## Finding the pressure that gives Si3Sn3P8 (P-6) the wanted lattice parameter c

Task: find the pressure at which the lattice parameter c of Si3Sn3P8 (P-6) reaches 3.8600 Å, within 0.0020 Å. Each trial is a PBEsol calculation in VASP 6.6.1. For this exercise, the available settings are limited to 0, 0.5, 1, 1.5 and 2 GPa.

At 0.5 GPa, the first run gives 3.8491 Å. So far the result is too low, and it is known that pressure usually shortens the lattice parameters. The search therefore continues with 0 GPa and obtains 3.8594 Å. Since this is within the tolerance, no further runs are needed. In total the search took two runs.